Searching crystals of space group C2/m for a target minimum direct gap

Among 10 crystals of space group C2/m, we look for one with a minimum direct gap of 1.3 eV, to within 0.2 eV. Candidates are calculated one after another with r2SCAN in VASP 6.6.1.

Table: formation energy for each candidate, taken from earlier calculations.

| candidate | formation energy (eV/atom) |
|---|---|
| Ge3Te2Se | −0.034 |
| HfMoN2O2 | −1.818 |
| RbAu3S2 | −0.399 |
| Al4GeO8 | −3.016 |
| Sn2SO5 | −1.448 |
| ZrPt2SnS8 | −0.740 |
| Ge3PbO8 | −1.576 |
| Y2Si2O7 | −3.555 |
| Cd2As2O7 | −1.438 |
| Na2HfZnO4 | −2.568 |

Earlier results hold a useful trend for crystals of space group C2/m. Their minimum direct gaps mostly fall as their formation energies rise, so a higher formation energy points to a smaller minimum direct gap, and this guides the choice.

Starting with Ge3PbO8, the minimum direct gap comes out as 1.0 eV. The value falls short of the target. A crystal with a lower formation energy is next, HfMoN2O2 with −1.818 eV/atom, and it gives 1.3 eV. The match is within the tolerance, so the search over crystals is complete.